# Identifying a crystal with the required minimum direct gap from among films with (100) faces

We require a crystal, from 14 films with (100) faces, whose minimum direct gap is 2.30 eV (tolerance 0.10 eV). Each candidate is calculated in turn with the unnamed plane-wave code at the PBEsol level. Earlier calculations give the following values of mean nearest-neighbour distance for the candidates.

```
candidate          crystal structure                     film  mean nearest-neighbour distance (Å)
Ag3AsS4(100)                  Pmn2_1                    7.7 Å                                2.282
Ga2O3(100)                      Pbcn                   11.0 Å                                1.912
SrHfO3(100)                     Pnma                    5.8 Å                                2.070
InTlS2(100)                   I4/mcm                    7.7 Å                                2.658
Cd4HgTe4Se(100)                 Imm2                    9.1 Å                                2.702
Cu2SiS3(100)                  Cmc2_1                    5.4 Å                                2.154
Li2ScInO4(100)                 I-4m2                   10.6 Å                                2.100
GaCuO2(100)                   Pna2_1                   13.3 Å                                1.862
KLaTiO4(100)                  P4/nmm                    5.7 Å                                2.083
Ga3In2As5(100)                 I-4m2                    8.2 Å                                2.482
Ba6Sr5Pb4S15(100)                  –  11 Å, Pb at the surface                                2.923
La2SbTe3(100)                 P4/nmm                    8.8 Å                                3.088
CuSbS2(100)                     Pnma                   15.0 Å                                2.325
YNbO4(100)                      P2_1                   10.2 Å                                1.986
```

Among films with (100) faces, a larger mean nearest-neighbour distance has generally gone with a smaller minimum direct gap in earlier results, and the search is steered accordingly.

The first calculation, for La2SbTe3(100), yields 0.31 eV. This is below the target, so a crystal with a smaller mean nearest-neighbour distance was chosen next: Ag3AsS4(100), whose mean nearest-neighbour distance is 2.282 Å. It gives 1.38 eV. The value falls short of the target. We therefore moved to Ga2O3(100), whose mean nearest-neighbour distance is smaller at 1.912 Å, and obtained 2.31 eV. The result lies within tolerance of the target of 2.30 eV, so the search closes with this crystal.